I want to know at which strain along [010] under uniaxial stress the band gap of Cd4TeSeS2 (Cm) reaches 1.12 eV, within 0.01 eV. I answer this with HSE06@PBE calculations in GPAW 26.7.0. Before these calculations I relaxed the structures with PBEsol. The available runs cover -1.5, 0, +1.5 and +3 % and nothing in between.

At 0 % the result is 1.22 eV. That is too high, and one run does not tell me which way to go, so I try +3 % next. It gives 1.36 eV. A straight line through the last two runs reaches the target at about -2.1 %. The nearest setting available is -1.5 %, which gives 1.12 eV. This lies close enough to the target of 1.12 eV, and I stopped after three runs.